**Volume per atom of SrZrO3 (Imma) as a function of biaxial strain in the (001) plane**

This search looks for the biaxial strain in the (001) plane at which the volume per atom of SrZrO3 (Imma) comes to 14.04 Å³, to within 0.03 Å³. PBE calculations, run in GPAW. We can compute at -2.4, -1.6, -0.8 and 0 %, and at no setting in between.

At 0 % the result is 14.12 Å³. Current result: too high. Because stretching a crystal usually gives it more volume, -1.6 % is the setting to try next. The run gives 13.82 Å³. Straight-line estimate: -0.43 %. Next run at -0.8 %, the nearest available, returns 13.97 Å³. Between -0.8 % and 0 % there is no further setting, and neither hits 14.04 Å³ within tolerance. Best result: -0.8 %, at 13.97 Å³. Interpolating linearly between the two gives about -0.43 % for the target.